Matching the density of HfNCl (R-3m) to a target through the biaxial strain in the (0001) plane

Question: which biaxial strain in the (0001) plane gives HfNCl (R-3m) a density of 7.35 g/cm³, to within 0.01 g/cm³? Runs with the unnamed code at the PBE+D3(BJ) level settle it. The possible settings are 0, +0.8, +1.6 and +2.4 %, and no others.

At 0 %, the starting value is 7.42 g/cm³. The current value is too high. Stretching a crystal usually lowers its density, so +0.8 % is the next choice, and it gives 7.35 g/cm³. That is within tolerance, so no further run is needed. The search took two runs.